**Screening crystals that contain aluminium by effective hole mass**

I wanted to find, among 12 crystals that contain aluminium, one with an effective hole mass of 0.39 mₑ give or take 0.09 mₑ. Each candidate was calculated in turn with PBE in VASP.

Here is the band gap for each candidate, taken from earlier calculations:

| candidate | structure | band gap (eV) |
|---|---|---|
| Al4SbAs3 | P-43m | 0.72 |
| NaAlSi2N4 | I-4 | 3.01 |
| Al4GaP5 | I-4m2 | 1.63 |
| YSc4Al2InN8 | Cm | 2.17 |
| AlGaBi2O6 | R-3 | 2.60 |
| AlGa3B2P6 | Cm | 0.89 |
| Al2Ga2AsP3 | Fmm2 | 1.47 |
| KHf2AlS5O | Amm2 | 1.07 |
| Al2GaIn5P8 | Amm2 | 1.04 |
| AlGaIn4P6 | Pm | 0.81 |
| Al3Ga3As2P4 | Pmm2 | 1.36 |
| Sc4AlInN6 | Pmmm | 0.83 |

In earlier results for crystals that contain aluminium, the ones with a larger band gap mostly had a larger effective hole mass, which is what I used here.

The first candidate is YSc4Al2InN8, and its effective hole mass comes out as 2.52 mₑ. This is too high, so a crystal with a smaller band gap is next: Al4SbAs3, with 0.72 eV. It gives 0.19 mₑ. A straight line through the last two results puts the target at a band gap of about 0.84 eV. Of the candidates left, Sc4AlInN6 comes nearest with 0.83 eV, and it gives 0.44 mₑ. That matches 0.39 mₑ, so this is the crystal I was after, found in three runs.